We want the minimum direct gap of Mo2TeSe3 (P3m1) to come to 0.98 eV, within 0.02 eV, and ask which biaxial strain in the (0001) plane achieves this. The answer comes from r2SCAN calculations in GPAW 26.7.0. We did not relax the structures with the same method: that step had already been done with PBE+D3(BJ). We can carry out runs at -1.5, -0.75, 0, +0.75 and +1.5 % and at no other settings.

Starting at -0.75 %, we find 1.24 eV.

This is too high, and a single run does not tell us which way to go. A second run at +0.75 % gives 1.07 eV.

By a straight-line estimate from the two latest runs, we need about +1.54 %. The closest setting is +1.5 %, which gives 0.99 eV.

This is within the tolerance, and the search ends here after three runs.